Which of 8 films with (110) faces has an electron affinity of 4.18 eV, within 0.20 eV? The electron affinity is calculated with r2SCAN in GPAW, one candidate at a time. Earlier calculations give the band gap of each candidate, listed below.

```
candidate     crystal structure    film  band gap (eV)
HfSnS4(110)                Imma   7.7 Å           1.19
AlN(110)            zinc blende   7.8 Å           2.84
CdGeAs2(110)              I-42d   6.3 Å           0.68
GaCuTe2(110)              I-42d   4.2 Å           1.48
KCl(110)              CsCl type  13.2 Å           5.11
CsCl(110)             CsCl type  11.2 Å           5.15
SrCaTe2(110)             P4/mmm  19.4 Å           2.17
NaNO2(110)                 Imm2   9.1 Å           2.88
```

In earlier results for films with (110) faces, those whose band gap is larger mostly have a smaller electron affinity. The selection follows this rule, restricted to films with (110) faces.

Starting with HfSnS4(110), the calculated electron affinity is 5.24 eV.

Above target, so a larger band gap is needed. SrCaTe2(110), at 2.17 eV, gives 2.58 eV.

A linear estimate through the last two points gives a band gap of about 1.58 eV, so GaCuTe2(110), at 1.48 eV, is next. It yields 3.66 eV.

The search did not find the wanted crystal. Its band gap should fall between 1.19 eV and 1.48 eV, going by the rule followed and the results from three runs. No candidate left untried lies in that interval. The closest result was for GaCuTe2(110), with 3.66 eV.